**A target minimum direct gap among crystals of space group Cm**

Among 11 crystals of space group Cm, the task is to find a crystal whose minimum direct gap is 0.665 eV to within 0.100 eV. The minimum direct gap is calculated with PBEsol, in Quantum ESPRESSO 7.5, candidate by candidate.

Below is the mean nearest-neighbour distance of each candidate, taken from earlier calculations.

| candidate | mean nearest-neighbour distance (Å) |
|---|---|
| Ga3InAs2P2 | 2.40 |
| Y2HfGeO7 | 1.91 |
| AlGa3AsP3 | 2.37 |
| Hg3PbTe4 | 2.83 |
| Al3Ga2P4N | 2.19 |
| LaYSc2O6 | 2.09 |
| Al4InBN6 | 1.81 |
| KLaC2O6 | 1.54 |
| Mg2MoSiO7 | 1.76 |
| Li7AgO4 | 1.95 |
| MgZnPb3Te5 | 2.85 |

In crystals of space group Cm, as earlier results show, a smaller minimum direct gap mostly accompanies a larger mean nearest-neighbour distance. The search uses this as a guide.

1. A first calculation, for Al4InBN6, gives 2.357 eV.
2. Above target. Next is AlGa3AsP3, whose mean nearest-neighbour distance is larger, at 2.37 Å. It returns 1.449 eV.
3. Drawing a straight line through the last two points gives a mean nearest-neighbour distance of roughly 2.85 Å. Nearest among the rest is MgZnPb3Te5 (2.85 Å), yielding 0.510 eV.
4. By a linear estimate, the target corresponds to a mean nearest-neighbour distance of about 2.77 Å. Of the remaining candidates, Hg3PbTe4 is closest at 2.83 Å. Its result is 0.647 eV.

This crystal is the one sought, and the search ends.